Exercise: which of 13 films with (001) faces has an electron affinity of 0.643 eV, within 0.100 eV? The electron affinity is calculated with TPSS in VASP, one candidate at a time. Before these calculations, the crystal structures were relaxed with PBE.

Below, band gap for each candidate, taken from earlier calculations.

```
candidate         crystal structure                    film  band gap (eV)
Zr3Ti3S4O8(001)                   –   8 Å, S at the surface            1.5
ScAlN2(001)                       –  9 Å, Al at the surface            0.6
KF(001)                   rock salt                  10.8 Å            5.3
Zr3Ti3Se4O8(001)                  –  8 Å, Se at the surface            1.1
SnS2(001)                     Fd-3m                  13.2 Å            1.0
ScInN2(001)                       –  9 Å, In at the surface            0.4
MgF2(001)                    rutile                  10.8 Å            6.3
LaNbO4(001)                  I4_1/a                   5.9 Å            4.3
TiO2(001)                    rutile                   7.4 Å            1.6
TaAlO4(001)                    C2/m                  18.6 Å            3.8
ZrTiO4(001)                       –   8 Å, O at the surface            2.6
ZrO2(001)                  I4_1/amd                  16.2 Å            3.2
MgTi2O5(001)                   Cmcm                  10.1 Å            2.3
```

Earlier results for films with (001) faces show band gap and electron affinity mostly moving in opposite directions: a larger band gap, a smaller electron affinity. The next candidate is chosen accordingly.

Calculating MgTi2O5(001) first yields an electron affinity of 3.804 eV.

This is too high, so a crystal with a larger band gap comes next: KF(001), with a band gap of 5.3 eV. It gives 0.636 eV.

Its value matches 0.643 eV within the tolerance, so this is the crystal looked for.